## Searching crystals of space group R-3m that contain sulfur for a given mean nearest-neighbour distance

This search looks for a crystal with a mean nearest-neighbour distance of 2.22 Å, within 0.02 Å, among 9 crystals of space group R-3m that contain sulfur. The mean nearest-neighbour distance is calculated with MACE-MPA-0 in MACE, one candidate at a time.

The table below gives the known mean atomic mass of each candidate.

| candidate | mean atomic mass (u) |
|---|---|
| ZnSn3S4 | 68.7 |
| GaCuS2 | 49.3 |
| Al2CdSO3 | 35.2 |
| KCrS2 | 38.8 |
| PbSnS2 | 97.5 |
| YbZnS2 | 75.6 |
| ScIn3Fe2S8 | 54.1 |
| Sc3S2 | 39.8 |
| CsPt2S3 | 103.2 |

For crystals of space group R-3m that contain sulfur, earlier results show a trend. Where the mean atomic mass is higher, the mean nearest-neighbour distance is mostly larger. The choice of candidates follows this trend.

CsPt2S3 is calculated first. It gives 2.55 Å. The value exceeds the target. A crystal with a lower mean atomic mass is chosen next: YbZnS2, at 75.6 u. It gives 2.65 Å. The result for YbZnS2 does not follow the rule of thumb. It lies further from the target. Other factors besides the mean atomic mass matter. Since the value is too high, the next crystal needs a lower mean atomic mass. Al2CdSO3 has a mean atomic mass of 35.2 u. Its calculated value is 2.07 Å. From the two latest results, a linear estimate puts the target at a mean atomic mass of 45.6 u. The next candidate is GaCuS2, whose mean atomic mass is 49.3 u. The calculation gives 2.21 Å. This crystal meets the tolerance. The search among candidates is complete.